The question is at which biaxial strain in the (111) plane the density of Cd4Te3Se (P-43m) reaches 5.590 g/cm³, within 0.020 g/cm³. I answered it with PET-OMAD-S calculations in UPET. The set of possible settings is fixed: -3, -1.5, 0, +1.5 and +3 %.

The first run, at 0 %, gives 5.791 g/cm³. So far the value is too high. The next setting follows from the fact that stretching a crystal usually lowers its density, which points to +3 %. Its result is 5.600 g/cm³. That meets the target within the tolerance, and the search ends there.